Among 9 crystals that contain aluminium, the one with a formation energy of −0.4262 eV/atom, within 0.0400 eV/atom, was sought. The formation energy was calculated for one candidate at a time with PET-OMAD-S in UPET 0.3.1. The following table gives the known mean atomic mass of every candidate.

| candidate | structure | mean atomic mass (u) |
|---|---|---|
| LiAlSe2 | I-42d | 48 |
| Zn3AlPt3Sn | Amm2 | 116 |
| Al2GaBiAs2 | P3m1 | 80 |
| Al5Ga2As6P | Cm | 54 |
| YSc2Al2N5 | R3m | 30 |
| GaAlN2 | Pmc2_1 | 31 |
| AlCu2Ag2 | I4mm | 74 |
| Al6Sb2As3P | Cm | 55 |
| Sc4AlInSb6 | Cm | 88 |

In the search, use was made of the tendency, seen in earlier results for crystals that contain aluminium, of a higher mean atomic mass to go mostly with a higher formation energy.

A value of −1.0544 eV/atom was obtained for the first candidate, LiAlSe2.

Too low a result led to the choice of a crystal with a higher mean atomic mass, namely Al2GaBiAs2 (80 u), which yielded −0.1547 eV/atom.

According to a linear estimate, a mean atomic mass of about 70 u is required. The nearest candidate left is AlCu2Ag2, at 74 u, which gave −0.0541 eV/atom.

Against the rule of thumb, AlCu2Ag2 led away from the target. The mean atomic mass is thus not the sole factor, and further candidates were considered. As the value exceeded the target, Al5Ga2As6P, whose mean atomic mass is lower at 54 u, was calculated next and gave −0.4127 eV/atom.

This crystal is thus the one that was looked for, and no further candidates were calculated.